# Pressure as a handle on the volume per atom of LaFe2BiO6 (R32)

We look for the pressure at which LaFe2BiO6 (R32) has a volume per atom of 10.88 Å³, within 0.02 Å³, using PBEsol in VASP 6.6.1. Only the settings 0, 2.5, 5 and 7.5 GPa are available for runs.

Our first run is at 0 GPa. It yields 11.20 Å³.

So far the result is too high, and pressure lowers the volume per atom. That points to 5 GPa as the next setting. It gives 10.87 Å³.

That is close enough to the target of 10.88 Å³, and the search stops.

Between the runs, exactly 10.88 Å³ is reached at about 4.85 GPa, by interpolation.